# Finding the biaxial strain in its plane that gives ZrSeS (single layer) the wanted mean nearest-neighbour distance

Using VASP with PBEsol, I searched for the biaxial strain in its plane at which the mean nearest-neighbour distance of ZrSeS (single layer) comes to 2.6043 Å, within 0.0008 Å. The runs are limited to the following settings: 0, +0.5, +1 and +2 %.

First run at 0 %: 2.5897 Å.

Stretching a crystal usually moves its atoms apart. Given that the value is too low, +0.5 % is the sensible next setting, and it gives 2.5934 Å.

A linear estimate gives about +1.97 %. The closest available setting is +2 %, with 2.6048 Å.

That is within the tolerance, so the search stops here.